At which biaxial strain in the (010) plane does the strain normal to the plane of NbV (Cmmm) come to -2.23 %, within 0.30 %? This is determined here by calculations with MACE-MPA-0, carried out in MACE 0.3.16. Only the settings -2.4, -1.2, +1.2 and +2.4 % were available for the runs.

The first run, at +2.4 %, gives -2.87 %. At this point the result is too low. It is known that a crystal that is stretched in a plane usually gets thinner across it. This points the search toward -1.2 %, where the value is 1.31 %. As the target lies between the results for -1.2 % and +2.4 %, we choose +1.2 %, in between, and obtain -1.41 %. Both neighbouring settings, +1.2 % and +2.4 %, miss the tolerance, although the target of -2.23 % lies between their results. The search therefore reports +2.4 % as the closest, with -2.87 %. Interpolating linearly between the two results gives an estimate of about +1.9 %.

For reference, the runs described so far are listed below in the order of calculation.

```
strain (%)	normal strain (%)
2.4	-2.87
-1.2	1.31
1.2	-1.41
```